Tuning the minimum direct gap of CO2 (Pnma) by biaxial strain in the (100) plane

For CO2 (Pnma), the question is which biaxial strain in the (100) plane gives a minimum direct gap of 11.927 eV within 0.004 eV. Each run is a DD-r2SCANH calculation in VASP 6.6.1. All crystal structures are those relaxed with HSE06+D3 before the present runs. The answer is limited to the computed settings, which are -2.25, -1.5, -0.75 and 0 %.

First run: 0 %, giving 12.017 eV. A value above the target at the end of the range leaves only one direction open. The run with -1.5 % comes next and gives 11.966 eV. A straight line through the last two runs reaches the target at about -2.65 %. The nearest available setting, -2.25 %, gives 11.929 eV. This satisfies the tolerance. No more settings are tried.

All runs described above are listed below in the order in which they were made.

| strain (%) | minimum direct gap (eV) |
|---|---|
| 0 | 12.017 |
| -1.5 | 11.966 |
| -2.25 | 11.929 |